**ScGaCu2O4 (P-3m1): setting the volume per atom by changing the biaxial strain in the (0001) plane**

The target is a volume per atom of 11.56 Å³ for ScGaCu2O4 (P-3m1), with a tolerance of 0.05 Å³. The biaxial strain in the (0001) plane is varied, and each setting is calculated with PBEsol in VASP 6.6.1. Only the values -3, -1.5, 0, +1.5 and +3 % can be sampled in the calculations.

The starting point is 0 %. It gives 11.79 Å³.

The value so far is too high. We know that stretching a crystal usually gives it more volume. The next run therefore used -3 %. It gave 11.26 Å³.

The last two runs, joined by a straight line, point to about -1.3 %. At -1.5 %, the nearest available setting, the result is 11.53 Å³.

The result is within the tolerance, so the search stops. In total we made three runs.